### Adjustment of biaxial strain in the (0001) plane to reach a prescribed mean nearest-neighbour distance for AlCuTe2 (P3m1)

At which biaxial strain in the (0001) plane does the mean nearest-neighbour distance of AlCuTe2 (P3m1) come to 2.544 Å, within 0.001 Å? This is answered by LDA calculations carried out in CP2K. The settings available for runs are limited to -1, -0.5, 0, +0.5 and +1 %.

The calculation at 0 % yields 2.538 Å. It is known that stretching a crystal usually moves its atoms apart. With the current value too low, +1 % was therefore chosen next, and 2.549 Å was obtained. The linear estimate based on the last two runs is +0.55 %. Taking the nearest available setting, +0.5 %, yields 2.543 Å. With this, 2.544 Å is matched within the tolerance after three runs, and the search is closed.